## Screening crystals of three elements by band gap

The task is to find which of 13 crystals of three elements has a band gap of 1.17 eV, within 0.10 eV. The band gap is calculated with PBE+D3(BJ) in SIESTA 5.4.2, one candidate at a time. Earlier calculations give the volume per atom of every candidate. These values are collected in the following table.

| candidate | structure | volume per atom (Å³) |
|---|---|---|
| MgSiN2 | Pna2_1 | 10.719 |
| Cd7Se6S | Imm2 | 28.280 |
| Si8Ge3C3 | Cm | 16.438 |
| GaAlP2 | P-4m2 | 20.537 |
| KAgO | I4/mmm | 21.964 |
| MgZnSe2 | P-4m2 | 24.962 |
| Hg7Se6S | Imm2 | 29.203 |
| MgZnS10 | C2/m | 22.003 |
| Mg3ZnO4 | Cmmm | 9.569 |
| La2SO2 | P-3m1 | 19.642 |
| Zn4CdSe5 | I-4m2 | 24.315 |
| In4Se3S | P-6m2 | 28.724 |
| GaIn3As4 | R3m | 27.709 |

For crystals of three elements, previous results indicate that the volume per atom and the band gap tend to move in opposite directions, those with a larger volume per atom mostly having a smaller band gap. We use this to pick candidates.

1. The search starts with KAgO. Its band gap is 1.47 eV.
2. To bring the value down, we move to a larger volume per atom and take Zn4CdSe5, at 24.315 Å³. The calculation gives 1.18 eV.

This crystal is therefore the one we were looking for.